The question here is which of 8 crystals with the antifluorite structure has an elastic constant C44 of 31 GPa, within 1 GPa. I calculated the elastic constant C44 for one candidate at a time with r2SCAN+D3(BJ) in GPAW 26.7.0.

I list below the volume per atom of the candidates, as known from earlier calculations.

| candidate | volume per atom (Å³) |
|---|---|
| Rb2S | 38.21 |
| Li2Se | 17.53 |
| Li2S | 15.09 |
| Rb2Te | 50.85 |
| Li2Te | 22.50 |
| Mg2Pb | 25.96 |
| Mg2Sn | 25.23 |
| Rb2Se | 42.42 |

The choice was guided by earlier results for crystals with the antifluorite structure, in which a larger volume per atom mostly came with a lower elastic constant C44.

I began with Li2S, which gave 38 GPa. As the result was above the target, the next candidate needed a larger volume per atom. Li2Se, with 17.53 Å³, gave 31 GPa. This crystal is the one that was sought, and the search ended after two runs.